Selection among crystals of space group Cmmm by maximum atomic spin moment

The aim is to identify which of 10 crystals of space group Cmmm has a maximum atomic spin moment of 1.436 μB, within 0.090 μB. The maximum atomic spin moment is calculated for one candidate at a time, using LDA (VWN) in FLEUR. The crystal structures used in these calculations had previously been relaxed with PBE.

The table below lists the previously calculated density of states near the Fermi level for each of the candidates.

```
candidate  DOS within 0.2 eV of the Fermi level (states/eV per atom)
FeRu                                                           1.411
NbVO4                                                          0.628
Fe5Pt                                                          0.721
TaRuO4                                                         0.653
Mn2AlB2                                                        0.693
CoNiCu2                                                        1.282
Fe4Co3Ni                                                       1.101
GaFe2B2                                                        0.541
CoCu2Ag                                                        0.851
CoCu2Pt                                                        1.239
```

In earlier results for crystals of space group Cmmm, those with a higher density of states near the Fermi level have mostly shown a larger maximum atomic spin moment. The search makes use of this relation when selecting candidates.

The first candidate is Fe4Co3Ni, whose maximum atomic spin moment comes out as 2.709 μB. The target has been exceeded, which calls for a lower density of states near the Fermi level. The next candidate is TaRuO4, with 0.653 states/eV per atom, and the result is 0.525 μB. On a linear estimate from the last two results, the target corresponds to a density of states near the Fermi level of about 0.840 states/eV per atom. The candidate nearest to this is CoCu2Ag, at 0.851 states/eV per atom, and the calculation gives 1.525 μB. The value agrees with the target of 1.436 μB within the tolerance, so this crystal is the one being looked for.